# Screening crystals that contain chromium for a specified maximum zone-centre phonon frequency without LO shift

Among 13 crystals that contain chromium, we seek a maximum zone-centre phonon frequency without LO shift of 622 cm⁻¹, within 20 cm⁻¹. Each trial is one MACE-MPA-0 calculation in MACE.

From earlier calculations, the candidates have the following values of mean nearest-neighbour distance.

```
candidate           mean nearest-neighbour distance (Å)
MnCrS2 (Imm2)                                    2.4920
CrW2O9 (Cmmm)                                    1.8815
Mn3Zn2Cr3C2 (P4mm)                               2.0825
Hf4VCr2N7 (C2/m)                                 2.1479
CrFe3NiPt (Pm)                                   2.4726
HfCrC (Pnma)                                     2.0433
CrWN (P4/nmm)                                    2.0001
NbCrMo (P3m1)                                    2.6602
MnCr2B2 (P4/mbm)                                 2.0408
CrW3Mo2N6 (C2/m)                                 2.1323
CrRe2O9 (P4/mmm)                                 1.8644
Ta6Cr7 (R-3m)                                    2.5805
CrAlMoC (P6_3mc)                                 2.1727
```

Use the trend found earlier for crystals that contain chromium: a larger mean nearest-neighbour distance mostly means a lower maximum zone-centre phonon frequency without LO shift.

The first candidate is Ta6Cr7, with a maximum zone-centre phonon frequency without LO shift of 282 cm⁻¹.

This is too low, so a crystal with a smaller mean nearest-neighbour distance comes next: CrAlMoC, with a mean nearest-neighbour distance of 2.1727 Å. It gives 492 cm⁻¹.

A linear estimate places the target at about 1.9203 Å in mean nearest-neighbour distance. Of the remaining crystals, CrW2O9 (1.8815 Å) is nearest. Result: 884 cm⁻¹.

By a straight line through the last two points, the target needs a mean nearest-neighbour distance near 2.0761 Å. Mn3Zn2Cr3C2, with 2.0825 Å, is closest among the rest and yields 638 cm⁻¹.

This is the one looked for. It agrees with 622 cm⁻¹ within the tolerance.